To find the biaxial strain in the (001) plane at which the mean nearest-neighbour distance of Sc4InN5 (I4/m) comes to 2.1784 Å within 0.0020 Å, we ran PBEsol calculations in VASP. Calculations could be set up at -1, 0, +1 and +2 % and at no other settings.

Starting at 0 %, we obtained 2.1921 Å. Because stretching a crystal usually moves its atoms apart and the last result was too high, the next setting followed directly: −1 %. Its run gave 2.1783 Å. That result met the target of 2.1784 Å, and no further runs were made. Exactly 2.1784 Å would lie at about −0.99 %, interpolated between the runs.